Which of 12 crystals that contain hafnium has an effective electron mass of 0.63 mₑ, within 0.03 mₑ? The effective electron mass is calculated with PBE in SIESTA 5.4.2, one candidate at a time. Each candidate's band gap, known from earlier calculations, is given in the following table.

| candidate | structure | band gap (eV) |
|---|---|---|
| HfSiGe2O8 | Immm | 1.82 |
| Ba3Zr2HfO9 | P4/mmm | 3.10 |
| HfSi2O6 | C222 | 4.99 |
| Hf2SiGeO8 | I-4 | 4.16 |
| Sr2HfSnO6 | Pmna | 2.20 |
| Hf2SiGeO8 | Pmmm | 1.47 |
| Sr4ZrHfO8 | P2/m | 3.49 |
| HfSi2SnO8 | P2_1 | 3.34 |
| Hf4SiGeSn2O16 | Pmmm | 1.72 |
| Ba2Hf2SO5 | Pmmm | 2.16 |
| Ba4ZrHf3S2O10 | P4mm | 2.25 |
| Hf5GeN8 | R-3m | 0.54 |

Among crystals that contain hafnium, a larger band gap has mostly gone with a larger effective electron mass in earlier results. The search uses this as a guide.

For the first candidate, Hf5GeN8, the result is 0.25 mₑ. Too low. Next comes Ba4ZrHf3S2O10, whose band gap is larger at 2.25 eV, and it gives 0.57 mₑ. Ba3Zr2HfO9 follows, as its band gap of 3.10 eV is larger and the last result was too low. The result is 0.50 mₑ. The result for Ba3Zr2HfO9 moved away from the target, against the rule of thumb, so band gap is not all that counts. The search goes on. Since the result is too low, Sr4ZrHfO8 is chosen for its larger band gap (3.49 eV). It gives 0.63 mₑ. That value lies within the tolerance, and the search among crystals ends here after four runs.